Which pressure gives BeSe (zinc blende) a longitudinal speed of sound of 6.2 km/s, within 0.1 km/s? Calculations with LDA in VASP will tell us. Our options for the calculation are 0, 4, 8 and 12 GPa. Any answer has to be one of these.

Our first run is at 0 GPa, and it returns 6.0 km/s.

Because the first run used an extreme setting and undershot, every remaining candidate lies on the same side. Next up is 4 GPa, and it comes out at 6.2 km/s.

So we are within the tolerance of the target and can stop here.